## Selecting one of the crystals that contain aluminium by estimated Vickers hardness

This section records a search among 9 crystals that contain aluminium for one with an estimated Vickers hardness of 9.7 GPa, within 0.2 GPa. Each candidate was calculated in turn with PBEsol in VASP. Values of the mean nearest-neighbour distance from earlier calculations are available for all candidates. They are listed here.

```
candidate    structure  mean nearest-neighbour distance (Å)
GaAlSb2         Pmc2_1                                 2.65
AlBP2              R3m                                 2.08
Al2Ga2SbAs3       Cmm2                                 2.49
Al5Sb3AsP           Cm                                 2.49
Al4GaAs3P2       I-4m2                                 2.41
AlB2As3           P3m1                                 2.15
AlGaB2As4        P-42m                                 2.21
Al3Ga3Sb5As       P3m1                                 2.60
Al4SbAs2P          I-4                                 2.45
```

For crystals that contain aluminium, earlier results indicate that a larger mean nearest-neighbour distance mostly goes with a smaller value of estimated Vickers hardness, and I chose the candidates with this in mind. For the first candidate, Al2Ga2SbAs3, the estimated Vickers hardness is 5.7 GPa. The result lies below the target, so the next candidate was AlGaB2As4, with a smaller mean nearest-neighbour distance of 2.21 Å. Its result is 9.6 GPa. This crystal is the one I was looking for.